At which biaxial strain in the (0001) plane does the density of Zn2SeS (P3m1) come to 4.77 g/cm³, within 0.01 g/cm³? We answered this with PET-OMAD-S calculations in UPET. Only -0.5, 0, +0.5 and +1 % are available as settings for the runs.

We started at 0 %. This gives 4.83 g/cm³.

It is known that stretching a crystal usually lowers its density. The result so far was too high, so the next setting was +1 %. This gave 4.77 g/cm³. At +1 %, the value of 4.77 g/cm³ meets the target of 4.77 g/cm³.